Which of 14 crystals that contain germanium has an effective electron mass of 0.428 mₑ, within 0.010 mₑ? We calculate the effective electron mass one candidate at a time with AM05 in SIESTA 5.4.2. The structures used here were obtained from an earlier relaxation with PBEsol.

The table lists the minimum direct gap for every candidate, taken from previous calculations.

```
candidate         minimum direct gap (eV)
SiGeO4 (P2)                         4.070
Si2GeSnO8 (Imm2)                    2.340
GeSn2N4 (P2_1/m)                    0.600
Ge2PNO (Cc)                         2.186
InAgGe2O6 (R-3)                     1.125
HfGeO4 (Pmmn)                       1.085
Mg2SiGeO6 (Cc)                      3.445
Si9Ge5 (R3m)                        0.972
SiGe (R3m)                          0.745
Si3Ge3N8 (R3)                       3.161
SiGeO4 (P-42_1m)                    2.626
Si2GeO6 (C2)                        4.877
Si5GeN8 (Pm)                        4.130
Hf2GeN4 (P2_1/m)                    1.546
```

Prior data on crystals that contain germanium link a larger minimum direct gap with a larger effective electron mass in most cases. This relation directs the search. The first candidate is Si2GeSnO8, with an effective electron mass of 0.309 mₑ. This is too low, so a crystal with a larger minimum direct gap follows: Mg2SiGeO6, with 3.445 eV. It gives 0.420 mₑ. The search ends with Mg2SiGeO6, whose result of 0.420 mₑ matches 0.428 mₑ after two runs.